At what pressure does the mean nearest-neighbour distance of KAuSeO6 (P312) reach 1.90 Å, to within 0.01 Å? This is answered with a series of PBE calculations in VASP. The permitted settings are fixed at 0, 4, 8 and 12 GPa, and no other values can be requested.

We start at 8 GPa, which gives 1.92 Å.

At this point the result is too high. It is known that pressure usually brings the atoms closer together, so the search moves to 12 GPa, obtaining 1.90 Å. The result is close enough to 1.90 Å, and the search stops here after two runs.